At which share of Ge replaced by Sn does the maximum zone-centre vibration frequency of SiGe (zinc blende) reach 397.6 cm⁻¹, within 3.0 cm⁻¹? This is answered with PBE calculations in the unnamed plane-wave code. The accessible settings are limited to 0, 25, 50, 75 and 100 %, and no intermediate values can be run.

At 75 %, the first run gives 347.4 cm⁻¹. Since the value is too low and a single run gives no direction, a second run follows at 25 %, giving 383.6 cm⁻¹. Next, a linear estimate through the last two runs gives about 6 %, so the run is made at 0 %, the nearest available. It gives 397.8 cm⁻¹. This meets the target of 397.6 cm⁻¹ within the tolerance, and no further runs are needed after three runs.

Listed in the following table are all runs, in the order they were made.

| share replaced (%) | max. vibration at Γ (cm⁻¹) |
|---|---|
| 75 | 347.4 |
| 25 | 383.6 |
| 0 | 397.8 |